Locating a wanted band gap among crystals that contain phosphorus

The question addressed here is which of 12 crystals that contain phosphorus has a band gap of 0.36 eV, within 0.05 eV. The band gap is calculated with PW91 in GPAW for one candidate at a time. The geometries were not relaxed anew here, but taken from an earlier relaxation with PBE.

The mean atomic mass of each candidate is already known and is listed in the table below.

| candidate | structure | mean atomic mass (u) |
|---|---|---|
| AlGa2InP4 | Cm | 50.64 |
| GaInAsP | Pmn2_1 | 72.61 |
| B6PN5 | Cm | 13.82 |
| K2Pb2SbP | P3m1 | 107.55 |
| K2Cd2SbP | P3m1 | 75.96 |
| SnP | I4mm | 74.84 |
| Al2SbP | R3m | 51.67 |
| AlGaIn2AsP3 | Pm | 61.77 |
| In4Sb3P | Amm2 | 106.94 |
| AlIn5P2N4 | Cm | 59.92 |
| Mn2CoAuP2 | Pmn2_1 | 71.29 |
| Al2GaAs2P | P3m1 | 50.75 |

The choice of candidates is guided by earlier results for crystals that contain phosphorus, in which the band gap is mostly smaller where the mean atomic mass is higher.

The first candidate is B6PN5, and its band gap is calculated to be 1.41 eV.

With the value too high, the next choice is AlGaIn2AsP3, which has a higher mean atomic mass of 61.77 u and gives 0.33 eV.

This is accordingly the crystal that the search set out to find.